Crystals that contain palladium: screening by density of states near the Fermi level

Target: a density of states near the Fermi level of 0.598 states/eV per atom ± 0.040 states/eV per atom, sought among 16 crystals that contain palladium. Each candidate is a separate vdW-DF3-opt1 calculation in Quantum ESPRESSO 7.5. Values of mean nearest-neighbour distance from earlier calculations are listed for every candidate below.

```
candidate,mean nearest-neighbour distance (Å)
TaPd (CsCl type),2.77
CoNiPd2Si4 (Pm),2.33
Pd2Si (antifluorite),2.46
TaPd (P4/nmm),2.69
PdRhO2 (R-3m),2.00
PdRuO2 (R-3m),2.02
TaPd (R-3m),2.84
NiPd2RuSi4 (Pm),2.38
PdIrO2 (R-3m),2.02
CuPd2Sn (P4/mmm),2.77
NiPdSn (I4/mmm),2.66
PdTe (NiAs type),2.79
AlPd7 (Fm-3m),2.75
NiPd2IrSi4 (Pm),2.38
InPd5 (P-62m),2.78
CoPdO2 (R-3m),1.91
```

The choice was guided by earlier results for crystals that contain palladium: where the mean nearest-neighbour distance is larger, the density of states near the Fermi level is mostly higher as well.

A first calculation for NiPdSn returns 0.686 states/eV per atom. Too high. Moving to a smaller mean nearest-neighbour distance, the search takes Pd2Si, at 2.46 Å, which returns 0.591 states/eV per atom. This crystal is therefore the one sought, and the search ends here.